At which biaxial strain in the (001) plane does the minimum direct gap of K3SiF7 (P4/mbm) reach 7.277 eV, within 0.007 eV? r2SCAN calculations in GPAW 26.7.0 answer this. No setting other than -2.25, -1.5, -0.75 and 0 % can be run.

The search starts at 0 %, which gives 7.179 eV.

The opening run, at an extreme setting, gave too low a value. That leaves settings on a single side. Next is -1.5 %, with a result of 7.279 eV. This is within the tolerance, so the search ends.